At which share of Mo replaced by Ta does the bulk modulus of Mo (bcc) reach 244.66 GPa, within 3.00 GPa? This section answers the question with PBE calculations in VASP. You may choose only among 0, 25, 50, 75 and 100 %, since no other settings can be run.

We start at 75 %. This gives 210.84 GPa.

This is too low, and a single run does not show which way to go. So a second run is made at 100 %. It gives 196.95 GPa.

A linear estimate from the last two runs puts the target near 14 %. The nearest setting we can use is 25 %. It gives 246.23 GPa.

With this result close enough to 244.66 GPa, the search ends after three runs.

The runs discussed above are gathered in the following table, listed in the order they were carried out.

| share replaced (%) | bulk modulus (GPa) |
|---|---|
| 75 | 210.84 |
| 100 | 196.95 |
| 25 | 246.23 |